This section finds the biaxial strain in the (0001) plane at which the minimum direct gap of Li8HfO6 (R-3) comes to 5.38 eV, within 0.04 eV, using calculations with PBEsol in VASP. Calculations are available only at 0, +1.2, +2.4 and +3.6 %.

The first run, at +1.2 %, gives 5.50 eV. The result lies above the target. Since one run cannot show the direction, a second one is made at +2.4 %. It yields 5.30 eV. Since +1.2 % and +2.4 % are neighbouring settings whose results bracket the target of 5.38 eV, and neither is within the tolerance, no setting fits. The best available is +2.4 %, giving 5.30 eV. Joining the two results by a straight line suggests about +1.9 %.